Calculations with CP2K at the PBE+D3 level were used to find the biaxial strain in the (0001) plane for which the volume per atom of Bi6TeSe5 (P3m1) lies within 0.020 Å³ of 30.707 Å³. Only a fixed set of settings could be run, namely -1.5, -1, -0.5 and 0 %.

A first run at -1 % resulted in 30.571 Å³.

It is known that stretching a crystal usually gives it more volume. Because the current value was too low, this pointed to -0.5 % as the next setting, and the run there gave 30.695 Å³.

With this value inside the tolerance, I ended the search, having made two runs.